Finding the strain along [0001] under uniaxial stress that gives Cd4HgS5 (P3m1) the wanted mean nearest-neighbour distance

The goal is a mean nearest-neighbour distance of 2.5218 Å for Cd4HgS5 (P3m1), within 0.0004 Å. We vary the strain along [0001] under uniaxial stress and calculate each setting with PET-OMAD-S in UPET. We can run the calculations only at -1.6, -0.8, 0, +0.8 and +1.6 %.

Starting at 0 %, we obtain 2.5258 Å. The current value is too high. Physics tells us that stretching a crystal usually moves its atoms apart. On that basis we pick −1.6 % next and get 2.5218 Å. With 2.5218 Å at −1.6 %, the search ends after two runs.